For Te (P3_121), the task is to locate the strain along [0001] under uniaxial stress that gives a minimum direct gap of 1.23 eV, with a tolerance of 0.01 eV. The runs are done with G0W0@r2SCAN in VASP 6.6.1. The geometries entering these calculations come from an earlier relaxation with HSE06. We cannot choose the setting freely, because runs are possible only at -1, -0.5, 0, +0.5 and +1 %.

At 0 %, the starting point, the result is 1.10 eV. Too low, then. To learn which way to go, a second run is made at +0.5 %, and it gives 1.03 eV. A linear estimate based on the last two runs places the target at roughly −0.93 %. At −1 %, the closest setting we can use, the result is 1.22 eV. The result therefore meets the target of 1.23 eV within the tolerance, and we end the search.

Each run mentioned above appears in the table that follows, in the sequence in which it was carried out.

| strain (%) | minimum direct gap (eV) |
|---|---|
| 0 | 1.10 |
| 0.5 | 1.03 |
| −1 | 1.22 |